The question is which pressure brings the minimum direct gap of NaBrF (I4/mmm) to 0.871 eV, within 0.006 eV. Runs with LDA in VASP are used to find it. Runs could be carried out at 0, 1.5, 3 and 4.5 GPa and at no other setting.

Starting at 4.5 GPa, the calculation returns 0.753 eV. The first run was made at an extreme setting. Its result was too low. This left only the settings on one side as candidates. The next choice was 1.5 GPa, which gave 0.822 eV. Following a straight line through the two latest results, the target should lie near −0.6 GPa. The run is made at 0 GPa and yields 0.869 eV. The result meets the target of 0.871 eV within the tolerance. No further run is needed, and the search ends after three runs.